At which strain along the line at right angles to a shortest lattice vector under uniaxial stress does the minimum direct gap of Bi3Sb3Te6Se2S (single layer) attain 0.992 eV, within a tolerance of 0.010 eV? This question is addressed by PBE calculations in GPAW. Runs could be performed exclusively at 0, +1.5, +3 and +4.5 %, and no intermediate settings were considered.

An initial calculation at 0 % yields 1.164 eV. A result that is too high at the outermost setting leaves only one direction open. The subsequent run therefore used +1.5 %, for which the value was 1.085 eV. The straight line through the preceding two runs meets the target at roughly +3.3 %. At the nearest available setting, +3 %, the result is 0.994 eV. This falls within the tolerance, and the search is accordingly concluded.